# Selecting from crystals that contain magnesium by minimum direct gap

The task: find, among 13 crystals that contain magnesium, a crystal whose minimum direct gap equals 3.61 eV to within 0.10 eV. HSE06 calculations in VASP 6.6.1 handle one candidate at a time. We take the crystal structures from an earlier relaxation with PBEsol.

We start from the known mean atomic mass of all candidates:

| candidate | mean atomic mass (u) |
|---|---|
| Mg2SnO4 (P-3m1) | 33.05 |
| MgTe (wurtzite) | 75.95 |
| MgPb2SeS2 (P3m1) | 96.97 |
| MgCd3Te2Se2 (P3m1) | 96.83 |
| KMgSb (P4/nmm) | 61.72 |
| MgTiGaIr (F-43m) | 83.53 |
| MgCdTe2 (P-4m2) | 97.98 |
| Mg2ZnCdO4 (P3m1) | 36.30 |
| Mg2SiSnAs4 (I-4) | 61.89 |
| MgPbS2 (P3m1) | 73.91 |
| Mg2TiSnO6 (R3) | 31.12 |
| MgCdS2 (P3m1) | 50.21 |
| Mg2GeO4 (I-42d) | 26.46 |

Earlier results for crystals that contain magnesium show that those with a higher mean atomic mass mostly have a smaller minimum direct gap. We use this to guide the choice.

First we compute MgPbS2 and find a minimum direct gap of 2.30 eV. Since the value is too low, we choose MgCdS2, with a lower mean atomic mass of 50.21 u, and obtain 3.11 eV. Fitting a straight line to the last two results places the target at a mean atomic mass of about 35.58 u. Mg2ZnCdO4, at 36.30 u, is the closest of those left, and its result is 2.44 eV. This result for Mg2ZnCdO4 departs from the target despite its mean atomic mass, so the rule of thumb has limits. The search goes on. We need a lower mean atomic mass and take Mg2TiSnO6, with 31.12 u. It returns 4.87 eV. A straight line through the last two results places the target at a mean atomic mass of about 33.81 u. Among the remaining candidates, Mg2SnO4 comes nearest, with 33.05 u, and gives 3.65 eV. With this the target 3.61 eV is reached, and this crystal is our answer. The search uses five runs.